The biaxial strain in the (100) plane at which the minimum direct gap of Ta2O5 (Cmmm) attains 3.31 eV, within 0.01 eV, was located by means of r2SCAN calculations in VASP. Runs are available at -0.5, 0, +0.5 and +1 % and at no other settings.

The first calculation, at 0 %, gave 3.28 eV. With the value too low and only one run available, the direction was uncertain, so a second calculation was carried out at +1 %. It gave 3.22 eV. A linear estimate based on the last two runs places the target near −0.50 %. We therefore calculated at −0.5 %, the closest available setting, and obtained 3.31 eV. The result is within the tolerance, and no further runs were needed. In total the search took three runs.